This search looks among 14 crystals of three elements for one whose Debye temperature equals 696.6 K, within 20.0 K. Candidates are calculated one after the other with PET-OMAD-S in UPET. The table below lists the volume per atom of each candidate, taken from earlier calculations.

| candidate | volume per atom (Å³) |
|---|---|
| MgZn2O3 (P3m1) | 11.8 |
| ZrHf2N4 (R3m) | 13.1 |
| Cd3Te2S (I-4m2) | 30.8 |
| GePb2Se3 (P-3m1) | 26.0 |
| ZrNiSi (Pnma) | 14.6 |
| Ge9Sn4C3 (P3m1) | 20.8 |
| MgSiN2 (P3m1) | 10.9 |
| YVO4 (I4_1/amd) | 13.1 |
| TiSi2C3 (I-4m2) | 11.2 |
| Ca2AsBr (R-3m) | 27.3 |
| NbAl2Ru (I-4m2) | 15.0 |
| Cd3SnSe4 (P4/mmm) | 23.3 |
| AlIn4Sb5 (R3m) | 33.5 |
| ScTiN2 (P4/mmm) | 10.1 |

For crystals of three elements, earlier results indicate that the Debye temperature is mostly lower where the volume per atom is larger. The search uses this to decide which candidate to try.

For the first candidate, MgSiN2, the calculation gives 786.8 K.

The result is above the target. The search therefore moves to a crystal with a larger volume per atom, ZrNiSi (14.6 Å³), which gives 506.6 K.

The last two results, joined by a straight line, meet the target at a volume per atom of about 12.1 Å³. Of the remaining crystals, MgZn2O3 (11.8 Å³) is closest. It gives 434.8 K.

With MgZn2O3, the result moved away from the target instead of toward it. The volume per atom is a useful guide but not a complete one, and the search continues. Since the value is too low, a candidate with a smaller volume per atom is chosen next. This is TiSi2C3, whose volume per atom is 11.2 Å³, and its result is 700.5 K.

This value matches 696.6 K within the tolerance, so this crystal is the one that was looked for.